# Ga2InN3 (Cm): finding the share of Ga replaced by Al that gives a chosen volume per atom

This section determines the share of Ga replaced by Al at which Ga2InN3 (Cm) attains a volume per atom of 12.579 Å³, with a tolerance of 0.040 Å³. All runs use SCAN in VASP. Runs are possible at 0, 25, 50, 75 and 100 % and at no other setting.

A first calculation at 75 % gives 12.128 Å³. The first result is too low. A second run at 50 % is needed to see the trend, and it gives 12.310 Å³. The direction was right, but the step was too short. At 25 %, further along, the value is 12.504 Å³. The target is still ahead. The next setting, 0 %, gives 12.706 Å³. The search therefore finds no suitable setting. The target of 12.579 Å³ lies between the results of the adjacent settings 0 % and 25 %. Both lie outside the tolerance. The closer one is 25 %, which yields 12.504 Å³. Interpolating linearly between the two gives about 16 %.